Finding the biaxial strain in the (110) plane that gives Sc4Al2GaN7 (I4mm) its wanted mean nearest-neighbour distance

This search asks at which biaxial strain in the (110) plane Sc4Al2GaN7 (I4mm) reaches a mean nearest-neighbour distance of 2.0592 Å, within 0.0020 Å. UPET with PET-MAD-S 1.6+D3(BJ) supplies the values. The available runs use 0, +0.75, +1.5 and +2.25 %, and nothing lies in between.

A first run at +2.25 % returns 2.0778 Å.

So far the value is too high. We know that stretching a crystal usually moves its atoms apart. This points to +1.5 % as the next setting, and it yields 2.0700 Å.

A linear estimate from the last two runs puts the target near +0.46 %. We run the nearest available setting, +0.75 %, and obtain 2.0591 Å.

This lies within the tolerance, so the search stops after three runs.